Runs with rev-vdW-DF2 in VASP 6.6.1 are used to find the biaxial strain in the (0001) plane at which ZnPbBiCl (P-6m2) reaches a volume per atom of 27.0 Å³. A deviation of up to 0.1 Å³ is accepted. Calculations are available only at -2, -1, 0, +1 and +2 %.

The search starts at -1 %. The result is 27.5 Å³. A result that is too high calls for a change of setting. The change is chosen because stretching a crystal usually gives it more volume. -2 % is taken next. It yields 27.0 Å³. The result matches the target of 27.0 Å³ within the tolerance. No further run is needed.